## Worked example: searching crystals of space group Amm2 that contain antimony for a target density of states near the Fermi level

The task: among 11 crystals of space group Amm2 that contain antimony, find one with a density of states near the Fermi level of 0.29 states/eV per atom, give or take 0.02 states/eV per atom. Each candidate is calculated separately with PBE, using FLEUR MaX-R8.1. The structures used here were relaxed beforehand with PBEsol. To guide the choice, we use the mean atomic mass, which is known for all candidates:

| candidate | mean atomic mass (u) |
|---|---|
| NiCu2Ag3Sb2 | 94.11 |
| Ca2GaSb | 67.91 |
| CdSnSbCl | 97.08 |
| AuSbSeS | 107.44 |
| AlFe3Ni3Sb | 61.54 |
| Ca2CdSb | 78.58 |
| Ca2InSb | 79.18 |
| Ca2SnSb | 80.16 |
| SnPbSbCl | 120.78 |
| Ca2AlSb | 57.22 |
| Zn3GaNi3Sb | 70.46 |

To choose the next candidate, we use a trend from earlier results for crystals of space group Amm2 that contain antimony: where the mean atomic mass is higher, the density of states near the Fermi level is mostly lower.

1. Starting with NiCu2Ag3Sb2, we get 0.36 states/eV per atom.
2. Since the result exceeds the target, the next candidate has a higher mean atomic mass. This is CdSnSbCl (97.08 u), which gives 0.29 states/eV per atom.

This crystal fits the target, and the search is done.